**Screening crystals that contain copper by mean nearest-neighbour distance**

Which of 13 crystals that contain copper has a mean nearest-neighbour distance of 2.5458 Å, within 0.0300 Å? We calculate the mean nearest-neighbour distance for one candidate at a time, using SevenNet-l3i5 in SevenNet. The mean atomic mass is already known for every candidate. It is listed below.

```
candidate          mean atomic mass (u)
ScIn2Cu3O6 (C2/m)                 46.77
NiCu2 (I4/mmm)                    61.93
HfTiGaCuO6 (R3)                   45.56
CuAg2Mo2 (I4mm)                   94.24
CuPd2Ge (Heusler)                 87.25
ZnCu (CsCl type)                  64.46
MgCuAs (P4/nmm)                   54.26
FeCu2SnS4 (Fmm2)                  53.74
Al3NiCu (P-3m1)                   40.64
Mg2CuGeO4 (R3m)                   31.10
MgCoCu2O4 (Cm)                    34.29
CaHfCuO4 (I4mm)                   49.44
InCuO2 (P4mm)                     52.59
```

A trend from earlier results guides the choice. Among crystals that contain copper, those whose mean atomic mass is higher mostly have a mean nearest-neighbour distance that is larger.

Our first calculation is for Al3NiCu. The mean nearest-neighbour distance is 2.4314 Å.

That is too low, so next we pick a crystal with a higher mean atomic mass: ScIn2Cu3O6, at 46.77 u. It gives 1.9287 Å.

With ScIn2Cu3O6 we moved away from the target, not toward it. The mean atomic mass is a guide, not a rule, so the search continues. We are below the target, so the next crystal should have a higher mean atomic mass. CuPd2Ge fits, with 87.25 u, and gives 2.6516 Å.

The value is above the target. We therefore choose ZnCu, which has a lower mean atomic mass of 64.46 u, and obtain 2.5632 Å.

That is close enough to 2.5458 Å, and the search ends with this crystal.